## Screening films that contain silicon by ionisation energy

There are 16 films that contain silicon to choose from, and the goal is an ionisation energy of 2.6 eV within 0.2 eV. Candidates are calculated in turn with PBEsol in Quantum ESPRESSO 7.5. For each candidate, the band gap from earlier calculations is as follows.

\begin{tabular}{lrrr}
\hline
candidate & crystal structure & film & band gap (eV) \\
\hline
Cu2SiSeS2(010) & Imm2 & 16.5 Å & 0.34 \\
SiGeO4(001) & P2\_1 & 14.0 Å & 2.66 \\
Si3Ge(11-20) & R3m & 5.8 Å, H-capped & 1.39 \\
Si3Br(111) & – & 9 Å, H-capped, Br at the surface & 0.76 \\
Si3GeH(010) & – & 13 Å, H-capped, H at the surface & 0.51 \\
MgSiN2(11-20) & R3m & 6.2 Å & 1.71 \\
SiGe(10-10) & wurtzite & 6.8 Å, H-capped & 0.97 \\
SiSn3(11-20) & P3m1 & 4.4 Å, H-capped & 2.24 \\
ZnSiCS(11-20) & R3m & 8.2 Å & 0.76 \\
ScAlSi2O7(001) & – & 9 Å, Sc at the surface & 2.34 \\
LiSiNO(100) & Pca2\_1 & 5.2 Å & 3.50 \\
Cs2SiF6(110) & Fm-3m & 6.3 Å & 6.52 \\
BaSiN2(001) & Cmce & 3.8 Å & 1.41 \\
SrCaSi(001) & Pnma & 9.0 Å & 0.28 \\
TiSiGeC(11-20) & P3m1 & 5.4 Å & 0.50 \\
ZnSiP2(11-20) & R3m & 7.5 Å & 0.52 \\
\hline
\end{tabular}

Earlier results for films that contain silicon show that those with a larger band gap mostly have a higher ionisation energy. That guides the choice of the next candidate. First up is SiGeO4(001). Its ionisation energy comes out at 8.1 eV. The last result lies above the target. Going to a smaller band gap, the choice is Cu2SiSeS2(010) with 0.34 eV, giving 4.6 eV. That is too high, so the next pick has a smaller band gap: SrCaSi(001), with 0.28 eV. It gives 2.5 eV. With this result inside the tolerance, the search is complete after three runs.